The question here is at which pressure the mean nearest-neighbour distance of SrRuO3 (I4/mcm) reaches 2.122 Å, to within 0.001 Å. We answer it with BEEF-vdW calculations in VASP 6.6.1. Only a fixed set of settings is available for the runs, namely 0, 1.5, 3 and 4.5 GPa.

We begin at 0 GPa and obtain 2.128 Å.

The result so far is too high. Since pressure usually brings the atoms closer together, the next setting should lie on the side that corrects this, so we ran 3 GPa, which gave 2.115 Å.

The last two runs define a straight line, and it meets the target at about 1.4 GPa. Since 1.5 GPa is the nearest setting we can use, we run there and find 2.122 Å.

This meets the target within the tolerance, and the search stops here. All together, three runs were made.